# Identifying a crystal with a prescribed minimum direct gap among crystals of space group Pmn2_1

We searched among 11 crystals of space group Pmn2_1 for one with a minimum direct gap of 2.026 eV, within 0.060 eV, calculating the minimum direct gap with rev-vdW-DF2 in VASP for one candidate at a time.

Earlier calculations provide the mean nearest-neighbour distance for each candidate, and these values are collected in the following table.

```json
[
  {"candidate": "PbSnS2", "mean nearest-neighbour distance (Å)": 2.695},
  {"candidate": "PbO", "mean nearest-neighbour distance (Å)": 2.250},
  {"candidate": "GeSnSeS", "mean nearest-neighbour distance (Å)": 2.617},
  {"candidate": "Ge2PBr", "mean nearest-neighbour distance (Å)": 2.501},
  {"candidate": "Tl2NCl", "mean nearest-neighbour distance (Å)": 2.558},
  {"candidate": "SiCN2", "mean nearest-neighbour distance (Å)": 1.541},
  {"candidate": "Ge2BrN", "mean nearest-neighbour distance (Å)": 2.177},
  {"candidate": "In2NCl", "mean nearest-neighbour distance (Å)": 2.374},
  {"candidate": "MgPbF4", "mean nearest-neighbour distance (Å)": 2.124},
  {"candidate": "GeO", "mean nearest-neighbour distance (Å)": 1.942},
  {"candidate": "BiSbS2I2", "mean nearest-neighbour distance (Å)": 2.784}
]
```

Earlier results for crystals of space group Pmn2_1 show that those with a larger mean nearest-neighbour distance mostly have a smaller minimum direct gap, and this trend guided the choice among the candidates.

The initial calculation, for Ge2PBr, gives 1.173 eV.

As the value lies below the target, the search continued with PbO, which has a smaller mean nearest-neighbour distance of 2.250 Å and gives 1.831 eV.

A straight line through the last two results puts the target at a mean nearest-neighbour distance of about 2.176 Å. Of the candidates left, Ge2BrN comes nearest, with 2.177 Å. It gives 1.059 eV.

The result for Ge2BrN did not follow the expected trend and moved away from the target, a reminder that the mean nearest-neighbour distance is not all that matters. The search went on from there. As the value lies below the target, the search continued with GeO, which has a smaller mean nearest-neighbour distance of 1.942 Å and gives 1.986 eV.

This candidate is accordingly the crystal in question, which brought the search to an end.